This section searches for the pressure that gives NiCu3 (Cmmm) a lattice parameter c of 8.14 Å, within 0.01 Å, using r2SCAN in VASP. The available settings are 0, 1.5, 3, 4.5 and 6 GPa. Calculations at any other setting cannot be requested.

A first run at 1.5 GPa yields 8.19 Å. The next run uses 3 GPa. It was chosen because the value so far is too high and because pressure usually shortens the lattice parameters. The result is 8.17 Å.

Still short of the target after a step in the right direction, we go on to 4.5 GPa. The result is 8.14 Å. The result is within the tolerance, which ends the search.